Using GFN1-xTB in tblite, I search for the strain along [0001] under uniaxial stress at which the volume per atom of In5As2P3 (R3m) equals 27.12 Å³, within 0.01 Å³. The settings at which I am able to carry out runs are 0, +0.5, +1 and +1.5 %.

I start with a run at +1.5 % and obtain 27.28 Å³. My result is too high at this point. Since stretching a crystal usually gives it more volume, the next setting should be +0.5 %. It gives 27.17 Å³. From the last two runs, a straight line suggests about +0.05 %. I take 0 %, the nearest available setting, which gives 27.12 Å³. That is close enough to the target of 27.12 Å³, and I stop after three runs.